Searching among point defects in crystals that contain tungsten for a chosen change in volume per atom

The search covers 14 point defects in crystals that contain tungsten, with the goal of a change in volume per atom of -0.914 % within 0.100 %. One candidate at a time is calculated with rev-vdW-DF2, run in VASP.

Previous calculations supply the distance to the site's neighbours of all candidates, as shown in the table below.

```
candidate	crystal structure	defect	mean distance to neighbours (Å)
WMo3S8	Pmm2	As-doped, cell of 24 atoms	2.538
W4Te7Se	P3m1	Sb-doped, cell of 36 atoms	2.889
WSnTe4	P-6m2	Bi-doped, cell of 24 atoms	3.167
WMoTe3Se	Pm	8.33% Bi	2.885
W2TeSe2S	P3m1	25% Br	2.729
VWS4	P-6m2	Cr-doped, cell of 24 atoms	2.315
W3MoTe2Se6	Pmm2	I-doped, cell of 24 atoms	2.761
WMoTe3S	P3m1	Ta-doped, cell of 24 atoms	2.628
ReW2MoSe8	Pmm2	Cl-doped, cell of 24 atoms	2.501
WSe2	P6_3/mmc	12.5% Fe, +4.5% biaxial strain in the (0001) plane	2.482
WTeSe	P-6m2	12.5% Ta	2.777
WMo3Se3S5	Pm	Cl-doped, cell of 24 atoms	2.531
NbWTe4	P-6m2	P-doped, cell of 24 atoms	2.423
WMoTeSe3	P3m1	25% Sb	2.863
```

In earlier results for point defects in crystals that contain tungsten, candidates with a larger distance to the site's neighbours have mostly had a larger change in volume per atom. This is used here to narrow the choice.

1. The first candidate is P-doped NbWTe4, and its change in volume per atom comes out as -1.616 %.
2. Since the last result is too low, As-doped WMo3S8 is chosen next for its larger distance to the site's neighbours of 2.538 Å. The calculation gives -0.169 %.
3. Joining the last two results with a straight line points to a distance to the site's neighbours of about 2.479 Å. Among those still untried, WSe2 with 12.5% Fe (2.482 Å) is nearest, and its result is -0.964 %.

Its result matches the target of -0.914 % within the tolerance, so the search stops after three runs with this crystal.